The aim of this part was to find the strain along [001] under uniaxial stress at which the transverse strain of NiPdGe2 (Pmn2_1) reached 0.396 %, within 0.040 %. To answer this, calculations were run with MACE-MPA-0 in MACE 0.3.16. Runs were possible only at the settings -1, -0.5, +0.5 and +1 %, so the calculations were limited to these values.

A first run was made at −0.5 %. It gave 0.190 %.

At this point the value was too low. From physics, a crystal that is stretched in one direction usually shrinks across it. Following this, −1 % was run next and gave 0.394 %. This was within the tolerance of the target, so the search ended.